### Screening crystals of space group C2/c that contain oxygen by band gap

We search 10 crystals of space group C2/c that contain oxygen for a band gap of 3.42 eV, within 0.20 eV. Candidates are calculated one by one with PBEsol in VASP 6.6.1. We already know the formation energies from earlier calculations. They are:

| candidate | formation energy (eV/atom) |
|---|---|
| Sr2ScTaO6 | -3.3158 |
| LaScHf2O7 | -3.4827 |
| Sr2MnO3 | -2.3141 |
| MgZnGe2O6 | -1.9471 |
| VPO5 | -2.2819 |
| LuNbO4 | -3.2468 |
| LaYSi2O7 | -3.2881 |
| Ca2In2O5 | -2.1442 |
| AlHgW2O8 | -2.0344 |
| YScSi2O7 | -3.2903 |

Among crystals of space group C2/c that contain oxygen, those with a higher formation energy mostly have a smaller band gap, according to earlier results. The search follows this. Starting with Sr2MnO3, we obtain 0.25 eV. Since the value is too low, the next candidate has a lower formation energy. That is LaScHf2O7, with -3.4827 eV/atom. Its result is 4.12 eV. With a straight line through the last two results, we expect the target near a formation energy of -3.2713 eV/atom. We take LaYSi2O7 (-3.2881 eV/atom) and get 4.62 eV. The result for LaYSi2O7 moved away from the target, against the rule of thumb. So formation energy is not all that counts. The search goes on. Since the value is too high, the next candidate has a higher formation energy. That is LuNbO4, with -3.2468 eV/atom. Its result is 3.52 eV. That matches the target of 3.42 eV. The search ends here.